The strain along [001] under uniaxial stress at which LuGa5Co (P4/mmm) reaches a target density

To find the strain along [001] under uniaxial stress for which the density of LuGa5Co (P4/mmm) is 8.19 g/cm³ (within 0.01 g/cm³), I ran a series of PBE calculations in the unnamed code. Only -3, -2, -1 and 0 % can be used as settings.

A first run at 0 % results in 8.16 g/cm³.

At this point the result was too low. It is known that stretching a crystal usually lowers its density, so the next run used −2 % and gave 8.23 g/cm³.

A straight line through the last two runs reaches the target at about −0.9 %. The nearest available setting is −1 %, which gives 8.19 g/cm³.

The value is within the tolerance, so the search was complete after three runs.

For reference, all of these runs are collected in the following table in the order I made them.

| strain (%) | density (g/cm³) |
|---|---|
| 0 | 8.16 |
| −2 | 8.23 |
| −1 | 8.19 |